Looking among 10 crystals that contain iodine for a bulk modulus of 20 GPa within 1 GPa. Bulk modulus is calculated for one candidate at a time, with PET-MAD-S 1.6+D3(BJ) in UPET 0.3.1. The mean nearest-neighbour distance of each candidate is known from earlier calculations.

```
candidate         structure  mean nearest-neighbour distance (Å)
ZrHfI8                   P2                                2.770
ScSbI6                   R3                                2.906
PTeI                   P3m1                                2.786
CsSnI3     cubic perovskite                                3.341
AsTeI                  P3m1                                2.877
YSbI6                    R3                                3.025
ZnCdSb3I                 Cc                                2.703
LiBiI4                 Imma                                3.011
MgScS2I               I-4m2                                2.552
Sb2SeSI2             Pmc2_1                                2.742
```

Earlier results for crystals that contain iodine show that those with a larger mean nearest-neighbour distance mostly have a lower bulk modulus. This guides the choice. The first candidate, LiBiI4, gives 14 GPa. The result is too low, so ScSbI6 follows, its mean nearest-neighbour distance smaller at 2.906 Å. Result 12 GPa. ScSbI6 moved away from the target, against the rule of thumb, so mean nearest-neighbour distance is not all that counts. The search continues. Since the result is too low, ZrHfI8 is taken next, with its smaller mean nearest-neighbour distance of 2.770 Å. It gives 12 GPa. That is too low, so the next candidate has a smaller mean nearest-neighbour distance: ZnCdSb3I, with 2.703 Å. It gives 30 GPa. Linear estimate from the last two results: mean nearest-neighbour distance about 2.740 Å. Closest remaining is Sb2SeSI2, at 2.742 Å, giving 20 GPa. This crystal meets the target of 20 GPa within tolerance. Search ends.